For H4BrN (P-43m), the question is which thickness of a film with (110) faces yields an electron affinity of 1.569 eV, within 0.001 eV. The answer is sought through TPSS calculations performed with VASP. The crystal structures had been relaxed beforehand with r2SCAN. Calculations are available only at the following settings: 5.6, 8.4, 11.2 and 14 Å.

At 8.4 Å, the initial calculation yields 1.572 eV. This is too high. As a single run does not show which direction to take, a second run is made at 14 Å. It gives 1.538 eV.

Between 8.4 Å and 14 Å the target must be crossed, and 11.2 Å is therefore taken next. It returns 1.569 eV. With this result inside the tolerance, the search stops.